Target: an in-plane stress of 6.9 GPa for Si2GeSnO8 (Cmm2), within 0.9 GPa. Calculations with SevenNet-l3i5 in SevenNet search over biaxial strain in the (100) plane. Only the settings -1.6, -0.8, +0.8 and +1.6 % are available for runs.

The first run, at -1.6 %, gives -10.4 GPa. Because more stretching needs more tensile stress, a value that is too low points to +0.8 %. That setting gives 4.6 GPa.

The step helped but fell short. A run further on, at +1.6 %, yields 9.0 GPa. The search ends without a match. The target of 6.9 GPa falls between the results for +0.8 % and +1.6 %, both outside tolerance. +1.6 % comes closest with 9.0 GPa, and linear interpolation puts the target at about +1.22 %.